**Screening of films with (110) faces by ionisation energy**

Which of 9 films with (110) faces has an ionisation energy of 6.42 eV, within 0.07 eV? The ionisation energy is calculated with HSE06 in Quantum ESPRESSO, one candidate at a time. The structures used here had been relaxed with PBE in a previous step.

The band gap of each candidate, known from earlier calculations, is listed below.

| candidate | crystal structure | film | band gap (eV) |
|---|---|---|---|
| BP(110) | zinc blende | 6.4 Å | 1.472 |
| Rb2KCl3(110) | – | 8 Å, Rb at the surface | 5.224 |
| Si(110) | Ia-3 | 14.1 Å, H-capped | 0.403 |
| CsI(110) | – | 10 Å, Cs at the surface | 4.115 |
| LiH(110) | rock salt | 11.4 Å | 4.116 |
| KNa2Cl3(110) | – | 8 Å, Na at the surface | 4.597 |
| AlP(110) | zinc blende | 15.6 Å | 1.986 |
| KCl(110) | – | 8 Å, K at the surface | 5.265 |
| ScN(110) | rock salt | 9.6 Å | 1.444 |

Earlier results for films with (110) faces show that those with a larger band gap mostly have a higher ionisation energy. This trend guides the choice of candidates.

For the first candidate, AlP(110), the ionisation energy comes out as 6.25 eV.

This lies below the target. With its larger band gap of 4.115 eV, CsI(110) is calculated next and gives 5.50 eV.

The result for CsI(110) moved away from the target, against the rule of thumb, so the band gap is not all that counts. The search continues. Being below the target, this calls for a larger band gap. KCl(110), at 5.265 eV, gives 6.39 eV.

The crystal matches the target value 6.42 eV within the tolerance, which ends the search.